# Matching a wanted Debye temperature within a set of crystals that contain platinum

Target: a Debye temperature of 316.79 K, with a tolerance of 9.00 K. Candidates: 13 crystals that contain platinum. Each is calculated in turn with PBEsol in the unnamed code.

Below, each candidate appears with its mean atomic mass, which is already known.

| candidate | structure | mean atomic mass (u) |
|---|---|---|
| Al4Pt | I4/mmm | 60.60 |
| Al3CoNiPt | P4mm | 65.61 |
| Ag3Pt | P6_3/mmc | 129.67 |
| FePdPt2 | P4/mmm | 138.11 |
| Ti2PtMo | Heusler | 96.69 |
| PtSn2 | fluorite | 144.17 |
| Ti4Ni3PtGe4 | P-43m | 71.10 |
| PdPtGe | I-4m2 | 124.71 |
| Zr4PdPt3Ge4 | P-43m | 112.26 |
| CoPtF6 | R-3 | 46.00 |
| PdPtSiGe | Pmc2_1 | 100.55 |
| PtIrSi | half-Heusler | 138.46 |
| PtSnTe4 | Imma | 137.36 |

Earlier results for crystals that contain platinum show that those with a higher mean atomic mass mostly have a lower Debye temperature. We use this to guide the choice.

The calculation for Al3CoNiPt, our first candidate, gives a Debye temperature of 421.83 K.

The last value is too high. A higher mean atomic mass points to Zr4PdPt3Ge4, at 112.26 u, which gives 317.82 K.

This is the crystal we were looking for, so the search ends here.